**Search for a given band gap among crystals that contain aluminium**

The search looked for a band gap of 0.52 eV, within 0.10 eV, among 11 crystals that contain aluminium. Each candidate was calculated in turn in Quantum ESPRESSO at the PBEsol level. The crystal structures had been relaxed with PBE+D3(BJ) before these calculations. The following table gives the known mean atomic mass of each candidate.

| candidate | structure | mean atomic mass (u) |
|---|---|---|
| Al2SeS | R3m | 41.25 |
| AlB7N8 | Imm2 | 13.42 |
| AlB5N6 | P-62m | 13.76 |
| Al3B5N8 | Imm2 | 15.44 |
| ScAlB10N12 | Imm2 | 14.51 |
| AlB2PN2 | Cm | 17.93 |
| AlBAs2 | P3m1 | 46.91 |
| AlB7As8 | Imm2 | 43.88 |
| AlBN2 | P3m1 | 16.45 |
| AlGaSbN | R3m | 58.12 |
| AlBP2 | P3m1 | 24.93 |

The choice of candidates followed earlier results for crystals that contain aluminium, in which a higher mean atomic mass mostly came with a smaller band gap.

1. For the first candidate, Al3B5N8, the result was 1.57 eV.
2. To bring the value down, AlBP2 was calculated next, its mean atomic mass being 24.93 u and thus higher. The result was 0.00 eV.
3. From the last two results, a straight line gave a mean atomic mass of about 21.79 u for the target. AlB2PN2, at 17.93 u, was the nearest remaining crystal and gave 0.54 eV.

The crystal therefore met the requirement, and the search stopped here.